# Finding the strain along [0001] under uniaxial stress at which Si3Sn (R3m) reaches the wanted maximum zone-centre phonon frequency without LO shift

For Si3Sn (R3m), the aim is to find the strain along [0001] under uniaxial stress at which the maximum zone-centre phonon frequency without LO shift becomes 431 cm⁻¹, within 3 cm⁻¹. This was done with GFN1-xTB, using tblite. I should say that runs are possible at -3, -1.5, 0, +1.5 and +3 % and at nothing in between.

The first setting tried was 0 %, and it gave 458 cm⁻¹. That is too high, and from one run alone it isn't clear which way to go, so the second run was at +3 %. It gave 431 cm⁻¹. That meets the target within the tolerance, so there was no need to go further. In all, the search used two runs.